The aim was to find the strain along [0001] under uniaxial stress that brings the density of AlFeBi2O6 (R3) to 8.115 g/cm³, within a tolerance of 0.005 g/cm³, on the basis of MACE-MPA-0 calculations carried out in MACE. Runs can be carried out only at -1.5, -1, -0.5 and 0 %, with no intermediate settings.

At 0 %, the initial run returns 8.021 g/cm³. With the current value too low, the choice of the next setting follows from the fact that stretching a crystal usually lowers its density. Accordingly, -1 % is calculated next and yields 8.082 g/cm³. According to a linear estimate from the last two runs, the target is reached at about -1.54 %. At -1.5 %, the closest available setting, we find 8.113 g/cm³. Since this is within the tolerance, the search is complete after three runs.